A crystal with a maximum zone-centre phonon frequency without LO shift of 779.88 cm⁻¹, within 20.00 cm⁻¹, was sought among 9 crystals of space group Cmmm. The maximum zone-centre phonon frequency without LO shift was calculated for one candidate after another with PBE in Quantum ESPRESSO. Listed below is the mean nearest-neighbour distance of each candidate, taken from earlier calculations.

```
candidate  mean nearest-neighbour distance (Å)
HfSiO4                                    1.86
ZrHfO4                                    2.11
Mg3ZnO4                                   2.12
ZnAg3                                     2.88
ZrTiO4                                    2.00
TaMo                                      2.76
YTaO4                                     2.03
MgNiF4                                    2.02
TiSi                                      2.64
```

The candidates were chosen with the help of earlier results for crystals of space group Cmmm, in which a larger mean nearest-neighbour distance mostly goes together with a lower maximum zone-centre phonon frequency without LO shift. The first candidate taken was MgNiF4, and its maximum zone-centre phonon frequency without LO shift came out as 494.28 cm⁻¹. Too low a result was obtained, and the next candidate, HfSiO4, was picked for its smaller mean nearest-neighbour distance of 1.86 Å. Its result is 829.21 cm⁻¹. From a straight line through the last two results, a mean nearest-neighbour distance of about 1.88 Å would be needed. ZrTiO4, with 2.00 Å, is the closest of those left and gave 762.11 cm⁻¹. With this value the target of 779.88 cm⁻¹ is reached within the tolerance, and this crystal was taken as the answer after three runs.